For TaMoSe2S2 (P-6m2), the biaxial strain in the (0001) plane is sought at which the mean nearest-neighbour distance comes to 2.513 Å (within 0.002 Å). Calculations with PBE+D3(BJ) in GPAW were used for this. Only a fixed set of settings can be used for the runs, namely -3, -1.5, 0, +1.5 and +3 %.

The initial run was done at 0 % and yields 2.500 Å. The value so far is too low. Since stretching a crystal usually moves its atoms apart, the next run uses +3 %, which gives 2.524 Å. From a straight line through the two most recent results, the target should be met near +1.6 %. The run was made at +1.5 %, the nearest possible setting, giving 2.512 Å. That lies within the tolerance, and no further runs were needed.